Question: which of 12 crystals of space group P4mm that contain ruthenium reaches a maximum zone-centre phonon frequency without LO shift of 257.1 cm⁻¹, within 7.0 cm⁻¹? Candidates are taken one by one and calculated with PBEsol in the unnamed plane-wave code. Earlier calculations give the following values of bulk modulus for the candidates.

| candidate | bulk modulus (GPa) |
|---|---|
| TiNbPtRu | 233.7 |
| TiTaAlRu | 159.5 |
| CuRuMo2 | 264.0 |
| TiCuRuW | 225.8 |
| TaCuRhRu | 254.2 |
| CuPtIrRu | 279.9 |
| TiIrRuW | 249.0 |
| Al3NiPtRu | 197.3 |
| IrRuSiGe | 240.9 |
| Al3NiCuRu | 167.9 |
| Al3NiRhRu | 199.0 |
| TaAlRhRu | 235.1 |

In previous results for crystals of space group P4mm that contain ruthenium, the maximum zone-centre phonon frequency without LO shift is mostly lower when the bulk modulus is higher. That trend guides which candidate to try.

We start with Al3NiPtRu. Its maximum zone-centre phonon frequency without LO shift comes out as 407.1 cm⁻¹.

That is above the target, so the next candidate has a higher bulk modulus: CuPtIrRu, at 279.9 GPa. It gives 257.9 cm⁻¹.

This crystal is the one that was looked for, so the search stops here.